Finding a crystal with the right band gap among crystals with the wurtzite structure

We have 12 crystals with the wurtzite structure, and we want the one whose band gap comes to 1.951 eV, give or take 0.200 eV. Each candidate gets its own RPBE calculation in GPAW. The crystal structures were relaxed beforehand with PBEsol, and these calculations start from those structures. The mean atomic mass is known for each crystal on the list:

| candidate | mean atomic mass (u) |
|---|---|
| SiC | 20 |
| CuCl | 49 |
| CdSe | 96 |
| LiCl | 21 |
| AlN | 20 |
| BN | 12 |
| AlP | 29 |
| InSb | 118 |
| AgCl | 72 |
| InAs | 95 |
| ZnTe | 96 |
| AlAs | 51 |

We can use a trend from earlier results: among crystals with the wurtzite structure, when the mean atomic mass goes up, the band gap mostly goes down. So when the band gap should be smaller, we pick a candidate whose mean atomic mass is higher.

1. We start with LiCl, and its band gap comes out as 6.371 eV.
2. Too high. CdSe, whose mean atomic mass is 96 u, is higher in mean atomic mass and gives 0.824 eV.
3. If we draw a straight line through the last two points, the target sits near a mean atomic mass of 81 u. The nearest remaining candidate is AgCl, at 72 u, which gives 1.409 eV.
4. As the result falls short of the target, CuCl, with a lower mean atomic mass of 49 u, is calculated next and gives 0.624 eV.
5. That went the wrong way: CuCl took us away from the target. The mean atomic mass is only a rough guide. With the value below the target, AlP is tried next for its lower mean atomic mass of 29 u. The result is 2.029 eV.

This result is close enough to 1.951 eV, which makes it the crystal we were after.